Which of 13 sheets that contain selenium has an electron affinity of 5.36 eV, within 0.06 eV? We calculate the electron affinity for one candidate at a time, using PBE+D3(BJ) in CP2K. The band gap of each candidate has been calculated before. These results are collected below.

```
candidate                      form  band gap (eV)
Ga2SeS                     2 layers            1.7
PbAsSe                 single layer            0.9
GaSe        turned 180°, Se over Se            1.6
GaInTeSe                   2 layers            0.9
SnSe2                      5 layers            0.5
Bi2Te2Se                   3 layers            0.4
GeSn2Se6               single layer            0.4
Ga4TeSe2S                  2 layers            1.3
Sb2Se3                     3 layers            0.2
Sn3Se4S2               single layer            0.8
Ga3TeSe2                   2 layers            1.2
Bi2Se3                 single layer            0.9
In8Te2Se5S             single layer            1.5
```

We can make use of earlier results for sheets that contain selenium. In those, the band gap and the electron affinity mostly move in opposite directions, so a larger band gap points to a smaller electron affinity. Our first calculation is for In8Te2Se5S. The electron affinity is 4.32 eV. We are below the target, so the next crystal should have a smaller band gap. Sn3Se4S2 fits, with 0.8 eV, and gives 5.23 eV. The result falls short of the target. So we look for a smaller band gap and take SnSe2, with 0.5 eV. Its result is 5.33 eV. We are now within the tolerance, so this is the crystal the search was meant to find.